Among 11 films that contain oxygen, we want one with an ionisation energy of 7.013 eV, accepting a deviation of up to 0.100 eV. The candidates are run one by one with RPBE in SIESTA 5.4.2.

We start from the mean nearest-neighbour distance of each candidate, which earlier calculations provide:

| candidate | crystal structure | film | mean nearest-neighbour distance (Å) |
|---|---|---|---|
| SiGeO4(110) | I4_1md | 8.6 Å | 1.795 |
| Ta2O5(010) | Cmmm | 19.7 Å | 1.951 |
| Zr3Hf3Se4O8(001) | – | 8 Å, Se at the surface | 2.217 |
| ZrSiO4(110) | I4_1/amd | 4.7 Å | 1.755 |
| SiO2(100) | rutile | 8.4 Å | 1.757 |
| GeO2(0001) | P3_221 | 5.8 Å | 1.746 |
| TiO2(110) | rutile | 9.9 Å | 1.911 |
| SnO2(001) | – | 8 Å, Sn at the surface | 2.041 |
| Hf2Sn3O10(001) | – | 8 Å, Hf at the surface | 2.013 |
| ZrHfO4(001) | – | 8 Å, O at the surface | 2.033 |
| Zr3Hf3S4O8(001) | – | 8 Å, S at the surface | 2.174 |

Among films that contain oxygen, a larger mean nearest-neighbour distance has mostly gone together with a lower ionisation energy in earlier results. That trend helps decide which candidate to try next.

We started with SiO2(100), which gives 8.531 eV.

The target lies lower, so we went to a crystal with a larger mean nearest-neighbour distance: Hf2Sn3O10(001), at 2.013 Å, which gives 4.868 eV.

A linear estimate from the two most recent results gives a mean nearest-neighbour distance of about 1.863 Å. The nearest remaining crystal is TiO2(110), with 1.911 Å, and it gives 7.026 eV.

With this value inside the tolerance, the search is complete and this crystal is the answer.